A target lattice parameter a among crystals with the cubic perovskite structure

We search 12 crystals with the cubic perovskite structure for a lattice parameter a of 3.826 Å, within 0.050 Å, running WC in SIESTA for one candidate at a time. Here are the candidates with their known mean atomic masses:

<table>
<tr><th>candidate</th><th>mean atomic mass (u)</th></tr>
<tr><td>BaZrS3</td><td>65</td></tr>
<tr><td>BaZrO3</td><td>55</td></tr>
<tr><td>MgHgF3</td><td>56</td></tr>
<tr><td>BaZrSe3</td><td>93</td></tr>
<tr><td>MgAuF3</td><td>56</td></tr>
<tr><td>TaAgO3</td><td>67</td></tr>
<tr><td>SrRuO3</td><td>47</td></tr>
<tr><td>LaAlO3</td><td>43</td></tr>
<tr><td>SrHfO3</td><td>63</td></tr>
<tr><td>CaTiO3</td><td>27</td></tr>
<tr><td>CaHfO3</td><td>53</td></tr>
<tr><td>CsSnF3</td><td>62</td></tr>
</table>

Among crystals with the cubic perovskite structure, a higher mean atomic mass has mostly gone with a larger lattice parameter a in earlier results, and this guides which candidate we try.

Candidate one: MgHgF3. Result: 3.983 Å. The value is above the target. A lower mean atomic mass is therefore sought, and CaHfO3 (53 u) is calculated next, giving 4.068 Å. CaHfO3 does not follow the rule of thumb: its result lies further from the target. Other things besides the mean atomic mass matter, and the search continues. A lower mean atomic mass is needed, and LaAlO3 (43 u) is calculated next, returning 3.783 Å. The result is close enough to 3.826 Å, so we have found the crystal we were after.